Which of 11 crystals of space group P3m1 has a minimum optical phonon frequency of 146 cm⁻¹, within 5 cm⁻¹? We calculate the minimum optical phonon frequency for one candidate at a time, with PET-OMat-S+D3(BJ) in UPET.

The mean atomic mass of every candidate is already known. The table lists it.

| candidate | mean atomic mass (u) |
|---|---|
| Bi3Te2Se | 160.2 |
| AlGa2In3Sb6 | 103.5 |
| MgZnCd2Te4 | 103.1 |
| Ga8Se5S3 | 65.6 |
| Ga4B2Sb3As3 | 74.2 |
| Zn2BrCl3 | 52.8 |
| In4TeSeS2 | 91.2 |
| In8Te4Se3S | 106.1 |
| YScGaN3 | 40.9 |
| SiSeS | 46.4 |
| Sn3Se5S | 87.0 |

Among crystals of space group P3m1, a higher mean atomic mass mostly goes with a lower minimum optical phonon frequency, as earlier results show. This guides our next pick.

1. We start with MgZnCd2Te4. The result is 22 cm⁻¹.
2. The result lies below the target. The next candidate needs a lower mean atomic mass. We take SiSeS (46.4 u) and get 176 cm⁻¹.
3. We draw a straight line through the last two points. It predicts the target near a mean atomic mass of 57.4 u. The closest remaining candidate is Zn2BrCl3 (52.8 u). Its result is 25 cm⁻¹.

We stop the search after three runs. The results and the rule behind the search say that the wanted crystal should have a mean atomic mass between 46.4 u and 52.8 u. None of the untried candidates lies there. Among the crystals tried, SiSeS comes closest, at 176 cm⁻¹.